The task: find the biaxial strain in the (001) plane at which SnO2 (rutile) has a maximum zone-centre phonon frequency without LO shift of 721.57 cm⁻¹, to within 3.00 cm⁻¹. Each run is an LDA calculation in GPAW. Only the settings 0, +1, +2 and +3 % are available for runs.

The first run, at 0 %, gives 738.56 cm⁻¹.

The first result, taken at an end of the range, was too high. That leaves settings on one side only, so we go on with +1 %, which yields 721.79 cm⁻¹. That is close enough to 721.57 cm⁻¹, so we stop.